At which biaxial strain in the (10-10) plane does the maximum zone-centre phonon frequency without LO shift of BaSi2 (CdI2 type) come to 401.8 cm⁻¹ within 0.4 cm⁻¹? This was determined from a series of r2SCAN calculations performed with VASP. Runs are available at -1.5, -0.75, 0, +0.75 and +1.5 % and at no other settings.

A calculation at +0.75 % gives a value of 400.7 cm⁻¹. Since the first value is below the target and its dependence on the setting is not yet known, a second run at −0.75 % was made. The result is 410.3 cm⁻¹. As the target falls between the results for −0.75 % and +0.75 %, the next run was placed at 0 %. The value obtained is 402.7 cm⁻¹. Between the neighbouring settings 0 % and +0.75 % the result passes through the target of 401.8 cm⁻¹, but neither setting itself comes within the tolerance. The best available result is therefore that for 0 %, 402.7 cm⁻¹. On a linear interpolation, the target corresponds to about +0.34 %.